From a set of 14 crystals of two elements, a crystal with a density of 12.135 g/cm³, within 0.600 g/cm³, is to be found by successive PBEsol calculations with the unnamed code. The candidates are listed below together with their known mean atomic masses.

```
candidate             mean atomic mass (u)
FeSb2 (I4/mcm)                         100
YPt3 (Cu3Au type)                      169
SeO2 (P2_12_12_1)                       37
Li2Se (antifluorite)                    31
FePd (R-3m)                             81
NiPt3 (Cu3Au type)                     161
Pd2Rh (CdI2 type)                      105
NbV (CsCl type)                         72
SeO3 (R-3c)                             32
CuS (P6_3mc)                            48
CoRu8 (I4/mmm)                          96
Cu3Pt2 (P-3m1)                         116
SrCa7 (P-6m2)                           46
ScGa3 (Cu3Au type)                      64
```

The choice of candidates is guided by earlier results for crystals of two elements, in which those with a higher mean atomic mass mostly show a higher density.

SeO2 is calculated first and gives 4.140 g/cm³. The value falls short of the target, so a candidate with a higher mean atomic mass is chosen. For Pd2Rh (105 u), 12.316 g/cm³ is obtained. With this value, the target of 12.135 g/cm³ is reached, and this crystal was taken as the answer after two runs.